The search covers 11 crystals that contain arsenic, with a target volume per atom of 23.9 Å³ and a tolerance of 0.6 Å³. Calculations are made with PBE in VASP, one candidate at a time.

Known values of the mean atomic mass for all candidates are as follows.

\begin{tabular}{lrr}
\hline
candidate & structure & mean atomic mass (u) \\
\hline
SrCa4Ni17As8 & Amm2 & 62 \\
Ga4SbAs3 & I-42m & 78 \\
GaInAsN & P3m1 & 68 \\
Ni4SbAs3 & Pmm2 & 73 \\
LiVAsO5 & Pnma & 27 \\
GaIn3AsP3 & Cm & 73 \\
AlGa2AsN4 & Pm & 37 \\
Ga3In3Sb4As2 & Cm & 99 \\
B3AsN2 & Imm2 & 23 \\
Nb3As3IBr2 & Cm & 88 \\
Al6As & R-3m & 34 \\
\hline
\end{tabular}

Among crystals that contain arsenic, a higher mean atomic mass has mostly been found together with a larger volume per atom in earlier calculations, and the search is guided accordingly. A volume per atom of 15.3 Å³ is obtained for SrCa4Ni17As8, the first candidate. Since the value is too low, Nb3As3IBr2 is calculated next for its higher mean atomic mass of 88 u. The result is 23.9 Å³. The search among the crystals ends here, since this one fulfils the condition.